Problem: find the volume per atom for which the calculated pressure of CuI (CsCl type) lies within 0.2 GPa of −1.8 GPa. Method: r2SCAN, in VASP 6.6.1. Only the following settings are available for runs: 23.069, 23.806, 24.542 and 26.014 Å³.

Starting at 23.069 Å³, we find 2.3 GPa. Our current result is too high. We know that a smaller volume means a higher pressure, and this tells us to move to 24.542 Å³. There the value is 0.0 GPa. The linear estimate from the last two runs is about 25.69 Å³. The nearest setting we can use is 26.014 Å³, and it yields −1.8 GPa. Since this is within the tolerance, the search is finished after three runs.